The question here is at which biaxial strain in the (0001) plane the maximum zone-centre phonon frequency without LO shift of ZrSe2 (CdI2 type) reaches 259.8 cm⁻¹, within 0.9 cm⁻¹. We answer it with LDA calculations in SIESTA 5.4.2. Calculations are possible at -1.5, -0.75, 0, +0.75 and +1.5 %, and at no other settings.

Our first setting is 0 %, which gives 251.3 cm⁻¹. Too low so far. A second run at +0.75 % will show which direction to take, and it gives 246.9 cm⁻¹. Drawing a straight line through the last two points puts the target near −1.45 %. We run at −1.5 %, the closest setting we can use, and get 259.7 cm⁻¹. The result falls within the tolerance, which completes the search.